Runs with HSE06 in VASP determine the biaxial strain in the (001) plane at which ScVO4 (I4_1/amd) has a mean nearest-neighbour distance of 1.787 Å, within 0.001 Å. Only the settings 0, +1, +2 and +3 % are available for this search.

At 0 %, the first calculation gives 1.768 Å.

The current value is too low. It is known that stretching a crystal usually moves its atoms apart. This points the search to +1 %, and the run there gives 1.774 Å.

A straight line through the two latest results meets the target near +3.2 %. The closest available setting is +3 %, which gives 1.787 Å.

With this result inside the tolerance, the search concludes after three runs.

All runs appear below in the sequence in which they were carried out.

```json
[
  {"strain (%)": 0, "mean nearest-neighbour distance (Å)": 1.768},
  {"strain (%)": 1, "mean nearest-neighbour distance (Å)": 1.774},
  {"strain (%)": 3, "mean nearest-neighbour distance (Å)": 1.787}
]
```